### Locating a target transverse speed of sound among crystals that contain silicon

Using LDA in VASP, candidates from 13 crystals that contain silicon are calculated one after another to find a transverse speed of sound of 3.57 km/s, within 0.10 km/s.

Already known for all candidates, the mean atomic mass is listed below.

<table>
<tr><th>candidate</th><th>mean atomic mass (u)</th></tr>
<tr><td>Cd2Si (antifluorite)</td><td>84.30</td></tr>
<tr><td>CrWSi4 (Cmmm)</td><td>58.03</td></tr>
<tr><td>TiSiO4 (Cmmm)</td><td>23.32</td></tr>
<tr><td>RuSi (P2_13)</td><td>64.58</td></tr>
<tr><td>FeCoRuSi (F-43m)</td><td>60.98</td></tr>
<tr><td>ZnSiN2 (P3m1)</td><td>30.37</td></tr>
<tr><td>HfVSi2 (Pmmm)</td><td>71.40</td></tr>
<tr><td>SnSiO4 (Cmmm)</td><td>35.13</td></tr>
<tr><td>SiGe9 (I-4m2)</td><td>68.18</td></tr>
<tr><td>HfSiO4 (Cmmm)</td><td>45.10</td></tr>
<tr><td>PtIrSi2 (Pmn2_1)</td><td>110.87</td></tr>
<tr><td>Mg2SiGeO6 (R3)</td><td>24.53</td></tr>
<tr><td>RhSi (P2_13)</td><td>65.50</td></tr>
</table>

For crystals that contain silicon, earlier results point to a link: a higher mean atomic mass usually comes with a lower transverse speed of sound. The search uses this as a guide.

The first candidate is Cd2Si, with a transverse speed of sound of 1.60 km/s.

With the result too low, HfSiO4 is chosen for its lower mean atomic mass of 45.10 u. It yields 4.35 km/s.

According to a straight line through the last two points, a mean atomic mass of about 56.22 u should meet the target. The closest remaining choice, CrWSi4 at 58.03 u, gives 4.92 km/s.

Contrary to expectation, the value for CrWSi4 is further from the target, showing that the mean atomic mass is not the only factor. The search continues from here. Since the result is above the target, the next candidate has a higher mean atomic mass. The choice is HfVSi2 (71.40 u), which gives 2.69 km/s.

A straight line through the last two results puts the target at a mean atomic mass of about 66.12 u. Of those left, RhSi comes nearest (65.50 u), and it gives 3.37 km/s.

Linear estimation from the last two results suggests a mean atomic mass of about 63.76 u. With 64.58 u, RuSi is the nearest candidate left. It yields 3.63 km/s.

Its value matches the target of 3.57 km/s within the tolerance, so the search ends here.